## Finding the pressure at which ScB2 (P6/mmm) reaches a target c-axis Drude plasma energy

For ScB2 (P6/mmm), we searched for the pressure yielding a c-axis Drude plasma energy of 5.421 eV within 0.006 eV, with each run calculated at the PBE level in GPAW. Runs can be carried out only at 0, 3, 6 and 12 GPa, with no intermediate settings.

At 0 GPa, the initial run returns 5.298 eV. With the first run placed at one end of the range of settings and its result too low, all remaining candidates lie on a single side. Among them, 6 GPa comes next, and it gives 5.365 eV.

According to a linear estimate from the last two runs, the target is reached at about 11.0 GPa. At 12 GPa, the closest available setting, we find 5.420 eV. Since this is within the tolerance, the search is complete after three runs.